The aim is to find the biaxial strain in the (001) plane at which the volume per atom of HfTi2GeO8 (P2) reaches 11.68 Å³, within 0.02 Å³. Calculations with PBEsol in VASP 6.6.1 are used to answer this. Only the settings -1.2, 0, +1.2 and +2.4 % were available for the runs.

At 0 %, the first calculation gives a value of 11.79 Å³. At this point the result is too high. It is known that stretching a crystal usually gives it more volume. This points the search toward −1.2 %, where the value is 11.69 Å³. This is within the tolerance of the target, so the search ends here.